For 15 films that contain arsenic, SCAN calculations in GPAW 26.7.0 determine the ionisation energy one crystal at a time until one matches 5.747 eV within 0.040 eV. Before these calculations, we relax all crystal structures with PBE.

Earlier calculations give the band gap of each candidate, listed below.

\begin{tabular}{lrrr}
\hline
candidate & crystal structure & film & band gap (eV) \\
\hline
GaAs(110) & zinc blende & 8.1 Å & 1.284 \\
AlAs(110) & zinc blende & 6.1 Å & 0.520 \\
AlGa2AsP2(11-20) & P3m1 & 4.0 Å & 2.189 \\
Al3As2P(11-20) & P3m1 & 8.0 Å & 1.519 \\
Al2GaAs2P(010) & Imm2 & 18.0 Å & 1.318 \\
InAs(110) & – & 13 Å, As at the surface & 0.661 \\
Ga2InAsP2(100) & – & 8 Å, As at the surface & 1.478 \\
GaIn2SbAs2(010) & Imm2 & 6.5 Å & 0.435 \\
Al3GaAs3P(010) & Cm & 8.0 Å & 1.458 \\
Al6As5P(10-10) & P31m & 6.0 Å & 1.277 \\
AlGa2As3(11-20) & P3m1 & 6.1 Å & 0.528 \\
In3SbAs2(110) & – & 13 Å, Sb at the surface & 0.369 \\
AlGa2As2P(11-20) & P3m1 & 6.0 Å & 0.603 \\
Al2Ga3As5(100) & Imm2 & 6.1 Å & 0.543 \\
Ga2AsP(11-20) & R3m & 8.0 Å & 1.411 \\
\hline
\end{tabular}

This trend holds for films that contain arsenic in earlier results: as the band gap gets larger, the ionisation energy mostly gets higher. It guides which candidate comes next.

We start with Ga2InAsP2(100), whose ionisation energy comes out as 5.377 eV. To raise the value, the next candidate is AlGa2AsP2(11-20), with a larger band gap of 2.189 eV. It gives 5.865 eV. That is too high, so the next candidate has a smaller band gap: Al3As2P(11-20), at 1.519 eV. It gives 5.755 eV. This crystal meets the target, and the search ends.